Hunting through crystals that contain tantalum for a target maximum zone-centre phonon frequency without LO shift

Using PET-OMAD-S in UPET 0.3.1, I searched 12 crystals that contain tantalum for a maximum zone-centre phonon frequency without LO shift of 238.7 cm⁻¹, within 20.0 cm⁻¹, one calculation at a time. Before choosing, it helps to look at the volume per atom of the candidates, which earlier calculations have already supplied. The table below gathers them.

\begin{tabular}{lrr}
\hline
candidate & structure & volume per atom (Å³) \\
\hline
TaW2Si3 & Cm & 14.667 \\
HfTaC2 & Cm & 11.502 \\
TaRu & CsCl type & 15.463 \\
Ta3SiGe5 & C2 & 15.557 \\
TiTa2C3 & Immm & 10.604 \\
Ta3NbWMo3 & Cmm2 & 16.394 \\
HfTaCN & P4/mmm & 11.178 \\
TaV4 & C2/m & 13.941 \\
TaWC & P3m1 & 12.916 \\
TaNb4CN4 & P-6m2 & 10.784 \\
Ta2S5 & I4/mmm & 33.262 \\
TaVGe & P4/nmm & 14.892 \\
\hline
\end{tabular}

To pick the next candidate, I leaned on a pattern seen in earlier results for crystals that contain tantalum: where the volume per atom is larger, the maximum zone-centre phonon frequency without LO shift is mostly lower.

I began with TiTa2C3 and got 682.1 cm⁻¹. Since the value is too high, I chose Ta3NbWMo3, with a volume per atom of 16.394 Å³, which is larger. The result is 223.5 cm⁻¹. This crystal fits the target of 238.7 cm⁻¹, and I stopped there after two runs.